The question considered here is at which biaxial strain in the (0001) plane the band gap of Sc3In2N5 (R-3m) reaches 1.257 eV, to within 0.007 eV. It is answered by calculations with PBE+rVV10L in VASP. Structural relaxation preceded these calculations and was carried out with PBE. Calculations can be performed only at the following settings: -1.5, -0.75, 0, +0.75 and +1.5 %.

A first calculation at 0 % yields 1.183 eV. The result lies below the target. To establish which way to move, a second run is made at -0.75 %, yielding 1.125 eV. On a linear estimate from the preceding two runs, the target should be met near +0.96 %. The next run is at +0.75 %, the nearest setting available, and gives 1.238 eV. Although the change moved toward the target, it fell short, so the search proceeds further, to +1.5 %. The result there is 1.255 eV. It agrees with the target of 1.257 eV within the tolerance, which concludes the search.